Which of the 14 crystals of space group C222 that contain germanium has a maximum zone-centre phonon frequency without LO shift of 326 cm⁻¹, give or take 30 cm⁻¹? I checked one candidate at a time with SevenNet-l3i5 calculations in SevenNet.

Here are the known values of the mean atomic mass for all the candidates.

```json
[
  {"candidate": "HfTa2Ge6", "mean atomic mass (u)": 108.5},
  {"candidate": "HfSi4Ge6Sn", "mean atomic mass (u)": 70.4},
  {"candidate": "AlPd2Ge", "mean atomic mass (u)": 78.1},
  {"candidate": "Ge2CO6", "mean atomic mass (u)": 28.1},
  {"candidate": "Zr2GeO6", "mean atomic mass (u)": 39.0},
  {"candidate": "Ti2GeO6", "mean atomic mass (u)": 29.4},
  {"candidate": "AuHgGe8", "mean atomic mass (u)": 97.9},
  {"candidate": "Ta3Si2Ge4", "mean atomic mass (u)": 98.8},
  {"candidate": "TiCr2Ge6", "mean atomic mass (u)": 65.3},
  {"candidate": "Ge2SnO6", "mean atomic mass (u)": 40.0},
  {"candidate": "InPd2Ge", "mean atomic mass (u)": 100.1},
  {"candidate": "Ge5Pb3", "mean atomic mass (u)": 123.1},
  {"candidate": "NbSi4Ge6Sn", "mean atomic mass (u)": 63.3},
  {"candidate": "ZrHfGe2O8", "mean atomic mass (u)": 45.2}
]
```

The guide here was a trend from earlier results for crystals of space group C222 that contain germanium, in which a higher mean atomic mass mostly comes with a lower maximum zone-centre phonon frequency without LO shift.

First up was Ti2GeO6, with a result of 970 cm⁻¹.

Since the result was too high, I moved to a crystal with a higher mean atomic mass, AlPd2Ge (78.1 u), and got 333 cm⁻¹.

Since this is within the tolerance, this crystal is the answer, found after two runs.